At which biaxial strain in the (001) plane does the minimum direct gap of CsTlF3 (Fm-3m) reach 2.471 eV? A deviation of 0.010 eV is allowed. The runs use RPBE in GPAW 26.7.0. The geometries were not relaxed in this step. They had been relaxed with LDA before. The settings at which a calculation may be performed are restricted to -2, -1, 0, +1 and +2 %.

At 0 %, the first run yields 2.347 eV. The value is too low. With one run, the direction is open. A second run at +1 % yields 2.415 eV. The last two runs give a straight line. That line hits the target at roughly +1.8 %. So the next run is at +2 %. It yields 2.474 eV. The target is met within the tolerance. That ends the search after three runs.